Which strain along [001] under uniaxial stress gives PbTiO3 (P4mm) a transverse speed of sound of 2.37 km/s? The tolerance is 0.01 km/s. Runs with PBEsol in Quantum ESPRESSO settle this. The permitted settings are -1.5, -0.75, 0, +0.75 and +1.5 %. Runs at other settings are not possible.

The first run, at -0.75 %, gives 2.53 km/s. The value is too high. One run gives no direction. The second run, at 0 %, yields 2.47 km/s. A linear estimate from the last two runs puts the target near +1.25 %. The run is made at +1.5 %, the closest setting. The result is 2.27 km/s. By a linear estimate, the target lies near +0.75 %. The next run uses +0.75 %, which is nearest. It gives 2.38 km/s. The result matches the target of 2.37 km/s within the tolerance. The search stops after four runs.

The following table records each run described above, from first to last.

```
strain (%)  transverse speed of sound (km/s)
-0.75                                   2.53
0                                       2.47
1.5                                     2.27
0.75                                    2.38
```